Biaxial strain in the (0001) plane and the density of InFe2O4 (R-3m)

The task is to find the biaxial strain in the (0001) plane at which the density of InFe2O4 (R-3m) reaches 5.825 g/cm³, within 0.020 g/cm³. PBEsol calculations in VASP 6.6.1 provide the answer. The available runs cover -3, -1.5, 0, +1.5 and +3 % and no settings in between.

Starting at -1.5 %, the result is 5.911 g/cm³. The current result is too high, and stretching a crystal usually lowers its density. The search therefore tries 0 % next and obtains 5.826 g/cm³. This lies within the tolerance around the target of 5.825 g/cm³, so the search stops after two runs.